Here we search for the thickness of a film with (11-20) faces that gives MgHgSe2 (R3m) an electron affinity of 3.66 eV, to within 0.03 eV. The calculations are done with HSE06@PBE, using GPAW. Before these calculations, the crystal structures had been relaxed with r2SCAN. Only the following settings are open to us for calculations: 4.3, 6.4, 8.6 and 10.7 Å. Any answer must come from one of these.

We begin at 6.4 Å. This first run gives 3.95 eV. So far the value is too high. To learn which way to move, we need a second point, and we take it at 10.7 Å. The result is 4.30 eV. The result moved away from the target, so we reverse the direction and run at 4.3 Å. It gives 3.66 eV. We have reached 3.66 eV within the tolerance, and the search ends here.